## Finding a target formation energy among crystals that contain tantalum

Among 8 crystals that contain tantalum, one with a formation energy of -0.497 eV/atom (tolerance 0.090 eV/atom) is wanted. Candidates are calculated singly with PBE in VASP 6.6.1.

The candidates and their known mean atomic masses are listed here.

```
candidate   structure  mean atomic mass (u)
TaNb3Bi4           C2                   162
Ba2ScTaO6        Amm2                    60
TaVW2            P2/m                   150
TaReB4          P-6m2                    68
Ta2NbAsO10       Amm2                    49
ZrTaV2Co2        Amm2                    82
TaWMo2N4         Pmm2                    77
Ta2WSi6          C222                    79
```

Among crystals that contain tantalum, a higher mean atomic mass has mostly gone with a higher formation energy in earlier results. The search uses this to pick candidates.

1. The search begins with TaNb3Bi4, whose formation energy is 0.363 eV/atom.
2. The result is above the target. We move to a lower mean atomic mass and try TaVW2 (150 u), which gives -0.054 eV/atom.
3. Above the target, so the search turns to a lower mean atomic mass. ZrTaV2Co2, at 82 u, yields -0.222 eV/atom.
4. Too high. The next candidate, TaWMo2N4, has a lower mean atomic mass of 77 u and gives -0.485 eV/atom.

This crystal meets the target of -0.497 eV/atom within tolerance, so the search stops.